### Which biaxial strain in the (111) plane gives Cu3Pd (Cu3Au type) the maximum zone-centre phonon frequency without LO shift we want?

At which biaxial strain in the (111) plane does the maximum zone-centre phonon frequency without LO shift of Cu3Pd (Cu3Au type) reach 241.0 cm⁻¹, within 0.2 cm⁻¹? I answer this with r2SCAN calculations in the unnamed plane-wave code. You can choose among -1, 0, +1 and +2 %, since these are the settings at which runs can be done.

I begin with 0 %, which yields 242.5 cm⁻¹. Too high, but from one point I do not know which way to move. A second run at −1 % gives 253.1 cm⁻¹. The last step went the wrong way, so I try +1 %, on the other side. This gives 240.9 cm⁻¹. This is within the tolerance of the target, so I stop here after three runs.